Target Fermi velocity for WB (Cmcm): search over pressure

Calculations with MS2 in VASP are used to determine the pressure at which the Fermi velocity of WB (Cmcm) equals 6.92 ×10⁵ m/s, within 0.02 ×10⁵ m/s. All structures were relaxed with r2SCAN before these calculations. Runs can be performed at 0, 5, 10 and 20 GPa, and at no other setting.

Starting at 20 GPa, the calculation returns 7.13 ×10⁵ m/s. The first run used the extreme setting at one end of the available range, and its value was already too high. Only settings on one side of it could therefore bring the value down, and the next run used 5 GPa, which gave 6.82 ×10⁵ m/s. A straight line through the last two runs reaches the target at about 9.8 GPa. The nearest available setting is 10 GPa, which gives 6.93 ×10⁵ m/s. The result agrees with the target of 6.92 ×10⁵ m/s within the tolerance, so no further runs were made.

For reference, the runs are tabulated below in the order in which they were made.

\begin{tabular}{lr}
\hline
pressure (GPa) & mean Fermi velocity (×10⁵ m/s) \\
\hline
20 & 7.13 \\
5 & 6.82 \\
10 & 6.93 \\
\hline
\end{tabular}